We want to find the strain along [0001] under uniaxial stress that brings the band gap of AlGa2InO6 (R3) to 2.25 eV, within 0.01 eV. The band gap is calculated with PBE, using SIESTA 5.4.2. Calculations can be run only at the following settings: -2, -1, 0, +1 and +2 %.

The search begins at +1 %. The result is 2.16 eV. The value is below the target. With only one run it is not yet clear which direction raises it, so the next run is at +2 %, which gives 2.11 eV. From the last two runs, a linear estimate places the target near -0.8 %. The run at -1 %, the nearest available setting, gives 2.23 eV. Going the same way, further than before, the run at -2 % gives 2.25 eV. This is within the tolerance, so the search ends here after four runs.